### Selecting from crystals that contain caesium by mean nearest-neighbour distance

Task: find which of 10 crystals that contain caesium had a mean nearest-neighbour distance of 2.405 Å, within 0.040 Å. The mean nearest-neighbour distance was calculated with PBE in VASP 6.6.1, one candidate at a time. Known beforehand, the mean atomic mass of each candidate is listed below.

| candidate | structure | mean atomic mass (u) |
|---|---|---|
| CsScSO | Pmm2 | 56.48 |
| CsLuMn2O6 | P-6m2 | 51.38 |
| Cs2Sn2Br3Cl3 | Amm2 | 84.93 |
| Cs2GaTlF6 | Fm-3m | 65.39 |
| CsS2O6 | R-3m | 32.56 |
| Cs2AgSbCl6 | Fm-3m | 70.81 |
| CsRb5Br2O2 | I4/mmm | 75.21 |
| Cs2CdPbBr2Cl4 | P4/mmm | 88.70 |
| CsAgO | I4/mmm | 85.59 |
| Cs4PbBr6 | R-3c | 110.75 |

Among crystals that contain caesium, a higher mean atomic mass had mostly gone with a larger mean nearest-neighbour distance in earlier results. The search was steered by this. Started with CsS2O6, which gave 1.849 Å. Too low, so a crystal with a higher mean atomic mass was taken next: CsLuMn2O6 (mean atomic mass 51.38 u). It gave 2.089 Å. A straight line through the last two results put the target at a mean atomic mass of about 76.16 u. Of those left, CsRb5Br2O2 came nearest (75.21 u) and gave 3.038 Å. The last two results, joined by a straight line, placed the target near a mean atomic mass of 59.31 u. The nearest candidate left, CsScSO at 56.48 u, was run next and gave 2.384 Å. That matched the target of 2.405 Å within the tolerance, and the search among crystals stopped here.